# Which of the crystals of space group Pmmm has the wanted shear modulus

Goal: a shear modulus of 97.8 GPa, to within 2.0 GPa. The candidates are 12 crystals of space group Pmmm. PBE calculations in the unnamed code are run for one at a time. Below is the volume per atom of each candidate, taken from earlier calculations.

| candidate | volume per atom (Å³) |
|---|---|
| BaSrHfTiO6 | 13.6 |
| Ti4Al3Ga | 16.1 |
| TaAlB4 | 8.9 |
| Zr2TaNbSi4 | 16.9 |
| ZrVSi2 | 15.6 |
| HfWSiGe | 16.6 |
| SnPb3Se2S2 | 28.1 |
| TiTaSi2 | 15.3 |
| ZrHfGe2O8 | 11.5 |
| Zn2NiPt | 13.4 |
| FePd3 | 14.7 |
| Mn2AlGa | 13.3 |

Among crystals of space group Pmmm, a larger volume per atom mostly goes with a lower shear modulus. Earlier results show this. We use it to pick the next candidate.

Candidate one is HfWSiGe. Its calculated shear modulus is 69.9 GPa. That is too low. So a crystal with a smaller volume per atom comes next: ZrHfGe2O8, whose volume per atom is 11.5 Å³. It gives 97.0 GPa. It meets the tolerance. This crystal is the answer, found after two runs.